Which of 11 crystals of space group P6/mmm has an elastic constant C13 of 106.11 GPa, within 5.00 GPa? The elastic constant C13 is calculated with SevenNet-0 in SevenNet 0.13.0 for one candidate at a time. The following table reports the volume per atom of each candidate from earlier calculations.

```
candidate  volume per atom (Å³)
TaCo6Ge6                   13.1
ScTi6Sn6                   20.9
LaLuRh6B4                  13.5
Mn3CdGe2                   16.5
SrLaCu10                   15.9
AlB2                        8.6
LaH2F                      17.6
YbPd5                      18.2
NaPt3C                     15.0
InBi2                      31.3
CaLi5                      23.8
```

Within crystals of space group P6/mmm, earlier results link a larger volume per atom to a smaller value of elastic constant C13 in most cases. The candidates are chosen accordingly.

1. Starting with CaLi5, the elastic constant C13 is found to be 13.61 GPa.
2. To raise the value, the next candidate is TaCo6Ge6, with a smaller volume per atom of 13.1 Å³. Its result is 145.50 GPa.
3. A straight line through the previous two results reaches the target at a volume per atom of about 16.3 Å³. Calculating Mn3CdGe2, the closest remaining candidate at 16.5 Å³, gives 68.47 GPa.
4. A straight line through the last two results places the target at a volume per atom of about 14.8 Å³. Of the remaining candidates, NaPt3C comes closest with 15.0 Å³, and it gives 135.29 GPa.
5. A linear estimate from the last two results puts the target near a volume per atom of 15.7 Å³. The nearest remaining candidate is SrLaCu10 (15.9 Å³), which yields 72.30 GPa.

Taken together with the rule that guided the search, the results so far place the volume per atom of the wanted crystal between 15.0 Å³ and 15.9 Å³. None of the untried candidates has a volume per atom in that interval, so the search ends here after five runs. The closest result was that of NaPt3C, at 135.29 GPa.